The aim is to find the biaxial strain in the plane normal to [001] at which Ti (hcp) has a volume per atom of 15.63 Å³, within 0.03 Å³. The runs use LDA in the unnamed code. Calculations are available only at -3, -2.5, -2, -1.5, -1, -0.5, 0, +0.5, +1, +1.5, +2, +2.5 and +3 %.

The first run is made at +0.5 %. The result is 16.21 Å³. The result so far was too high. Since stretching a crystal usually gives it more volume, the next run used −2 %. It gave 15.78 Å³. By a linear estimate, the target lies at about −2.87 %. The run is made at −3 %, the nearest possible setting. It yields 15.62 Å³. The result lies within the tolerance. No further runs were needed.